Finding the biaxial strain in the (001) plane at which LaYTa2O8 (C2) has the density we want

The goal is a density of 7.690 g/cm³ for LaYTa2O8 (C2), within 0.010 g/cm³. We look for the biaxial strain in the (001) plane that gives it. The runs use r2SCAN in VASP 6.6.1. Nothing between the listed points is computed. The available settings are -1, 0, +1 and +2 %.

We start at 0 %. The result is 7.609 g/cm³.

The value came out too low. What we know is that stretching a crystal usually lowers its density. So -1 % is the sensible next step. It gives 7.693 g/cm³.

This is close enough to 7.690 g/cm³. We are done, after two runs.